We have 16 crystals that contain silver and want the one whose band gap is 2.07 eV, give or take 0.10 eV. Each candidate is calculated separately with HSE03 in VASP. Before these calculations, the structures had been relaxed with a different method, PBEsol. For each candidate the mean atomic mass is already available:

```
candidate	structure	mean atomic mass (u)
Rb2InAgBr6	Fm-3m	87.30
Cs2InAgBr6	Fm-3m	96.79
TiAg4S4	I-42m	67.51
Ag2O	Pn-3m	77.25
InAgO2	R-3m	63.67
Ag6TeO6	R-3	66.99
MnCdAg2Cl6	R3	59.58
FeAgF4	Cmmm	39.95
Cs2AgBiBr6	P4/mmm	106.21
GaAgO2	P6_3/mmc	52.40
HfCrAgS4	P2/m	66.66
KAg2Sb	Heusler	94.15
Cs2YAgF6	Fm-3m	57.66
AgBr	rock salt	93.89
TaAg3Te2Se2	Cmm2	114.71
KAgTe	P4/nmm	91.52
```

Earlier results for crystals that contain silver show that those with a higher mean atomic mass mostly have a smaller band gap. That is a useful guide when choosing the next candidate.

1. Starting with Cs2AgBiBr6, the result is 0.00 eV.
2. To bring the value up, the next candidate needs a lower mean atomic mass. That is TiAg4S4, with 67.51 u, which gives 2.05 eV.

So this crystal is the one, found after two runs.